The biaxial strain in the (001) plane at which HfMoO5 (Pm) attains a volume per atom of 13.9 Å³, within 0.1 Å³, is sought through calculations with PET-OMat-S+D3(BJ) in UPET. Values exist only at -3, -1.5, 0, +1.5 and +3 %, with no intermediate settings.

Initially, at 0 %, the value is 13.6 Å³.

With the current value too low, the search moves to +3 %, because stretching a crystal usually gives it more volume. This setting gives 14.3 Å³.

A straight line through the last two runs reaches the target at about +1.3 %, and the nearest available setting, +1.5 %, gives 13.9 Å³.

This is within the tolerance of the target, and the search ends.